Among 11 cadmium-doped crystals, we seek a substitution energy of 0.52 eV, within 0.08 eV. Each trial is one PET-MAD-S 1.6 calculation in UPET.

From earlier calculations, the candidates have the following values of change in volume per atom.

```
candidate  crystal structure                                                               defect  change in volume (%)
ScGaInSb3               I4mm                                           Cd-doped, cell of 30 atoms                 −0.32
InCuO2                  R-3m                                           Cd-doped, cell of 28 atoms                  1.53
Al                    I4/mmm                                           Cd-doped, cell of 36 atoms                  1.24
CaHgBi          half-Heusler                                           Cd-doped, cell of 24 atoms                  0.33
LiNi2P2               I4/mmm                                           Cd-doped, cell of 25 atoms                  1.88
AlCo               CsCl type                                           Cd-doped, cell of 32 atoms                  2.19
In2Ag3Sn              P4/mmm                                           Cd-doped, cell of 24 atoms                 −0.68
AlAgSe2           I2_12_12_1  Cd-doped, −1.5% biaxial strain in the (100) plane, cell of 32 atoms                  0.42
BaHg               CsCl type                                           Cd-doped, cell of 32 atoms                 −0.02
Mg4Ag3Au               Im-3m                                           Cd-doped, cell of 32 atoms                  0.40
Li5In4                 P-3m1                                           Cd-doped, cell of 36 atoms                 −0.47
```

Earlier results for cadmium-doped crystals show that a larger change in volume per atom mostly goes with a higher substitution energy. This guides the choice. Calculating Cd-doped Li5In4 first yields a substitution energy of 0.15 eV. Since the value is too low, Cd-doped BaHg follows, its change in volume per atom being larger at −0.02 %. It yields 0.44 eV. This crystal meets the tolerance and ends the search.